**Selecting from crystals that contain copper by product of resistivity and mean free path**

Using PBE in GPAW 26.7.0, we calculate the product of resistivity and mean free path of 10 crystals that contain copper one at a time until one reaches 7.95 ×10⁻¹⁶ Ω m², within 0.20 ×10⁻¹⁶ Ω m². We begin from the volumes per atom obtained in earlier calculations, shown for each candidate in the table that follows.

```json
[
  {"candidate": "CuAu3 (Cu3Au type)", "volume per atom (Å³)": 16.8},
  {"candidate": "Ti2AlCu (P4/mmm)", "volume per atom (Å³)": 15.3},
  {"candidate": "AlCu2Ru (F-43m)", "volume per atom (Å³)": 13.0},
  {"candidate": "Y2ZnCu (Heusler)", "volume per atom (Å³)": 22.0},
  {"candidate": "AlCu (P4/mmm)", "volume per atom (Å³)": 13.6},
  {"candidate": "AlNiCu2 (F-43m)", "volume per atom (Å³)": 12.2},
  {"candidate": "Al2CuAg (Cm)", "volume per atom (Å³)": 15.4},
  {"candidate": "CuPd (CsCl type)", "volume per atom (Å³)": 13.8},
  {"candidate": "Co2Cu (CdI2 type)", "volume per atom (Å³)": 11.3},
  {"candidate": "AlCuPt (P3m1)", "volume per atom (Å³)": 14.4}
]
```

Within crystals that contain copper, those with a larger volume per atom have in earlier results mostly shown a larger product of resistivity and mean free path, so the volume per atom serves as a guide when choosing among the candidates.

1. For the first candidate, Ti2AlCu, the calculation gives 9.11 ×10⁻¹⁶ Ω m².
2. Since the result is above the target, we turn to a crystal with a smaller volume per atom, namely AlCu (13.6 Å³). It gives 7.95 ×10⁻¹⁶ Ω m².

The search is thus finished after two runs, since this crystal is the one we set out to find.